# Selecting among crystals that contain lead by minimum direct gap

The aim is to find which of 11 crystals that contain lead has a minimum direct gap of 2.33 eV, to within 0.10 eV. The minimum direct gap is calculated with LDA in SIESTA, one candidate at a time. The geometries were taken from an earlier relaxation with r2SCAN. The mean atomic mass of each candidate is already known and is listed below.

```
candidate,mean atomic mass (u)
Hf3SnPb2O9 (P4/mmm),81
CaSn2PbO6 (P4/mmm),58
Pb2TeSe (P4mm),155
Zr2HfPb3O9 (P3m1),75
HfPbO3 (cubic perovskite),87
BaSn2PbO6 (P4/mmm),68
Sr2HfPbO6 (Pmm2),66
Pb2TeS (R-3m),144
Zn5PbTe6 (P3m1),108
CaHf2PbO6 (Amm2),70
SrZr2PbO6 (Pmm2),57
```

Earlier results for crystals that contain lead show that those with a higher mean atomic mass mostly have a smaller minimum direct gap. This trend, which holds for crystals that contain lead, guides the choice of candidates.

For Pb2TeSe, the first candidate, the minimum direct gap comes out at 0.51 eV.

The value is too low. A crystal with a lower mean atomic mass is taken next, HfPbO3 (87 u), and gives 2.38 eV.

The search therefore ends here, after two runs, with this crystal as the answer.